The strain along [001] under uniaxial stress that gives CoIrRu (Imm2) a chosen volume per atom

The search varies the strain along [001] under uniaxial stress until the volume per atom of CoIrRu (Imm2) matches 12.91 Å³ within 0.01 Å³, using PBE in VASP. Runs are possible at -2.4, -1.6, -0.8 and 0 % only.

Starting at 0 %, the calculation gives 13.02 Å³.

So far the result is too high, and stretching a crystal usually gives it more volume. The next run therefore uses −0.8 % and yields 12.96 Å³.

By a linear estimate from the last two runs, the target lies at about −1.47 %. At the nearest setting, −1.6 %, the result is 12.91 Å³.

This lies within the tolerance, so the search stops here.